**On the choice of biaxial strain in the (0001) plane that gives Al2GaAs2P (P3m1) a desired volume per atom**

This section follows a search for the biaxial strain in the (0001) plane that gives Al2GaAs2P (P3m1) a volume per atom of 21.58 Å³, within 0.06 Å³, the volume per atom being calculated with PBEsol in ABINIT 10.8.3. Runs are possible at no settings other than -3.6, -2.4, -1.2 and 0 %, so the question can be answered only to within the spacing of this set.

A first calculation at 0 % yields 21.99 Å³.

It is known that stretching a crystal usually gives it more volume. With the current value too high, this fixes the side on which the search must continue, and the run with -1.2 % returned 21.60 Å³.

With this value inside the tolerance, the search comes to an end.